At which share of In replaced by Y does the formation energy of In2O3 (Pbcn) reach -3.845 eV/atom, within 0.100 eV/atom? r2SCAN calculations in VASP answer this. Calculations are available only at the following settings: 0, 25, 62.5, 75 and 100 %.

Starting at 0 %, the value comes out as -1.839 eV/atom. A value that is too high at an extreme setting leaves one direction open. The search moves to 25 %, which gives -2.341 eV/atom. The last two runs, joined by a straight line, meet the target at about 100 %. The run at 100 %, the nearest available, gives -3.876 eV/atom. With this value inside the tolerance, the search is complete after three runs.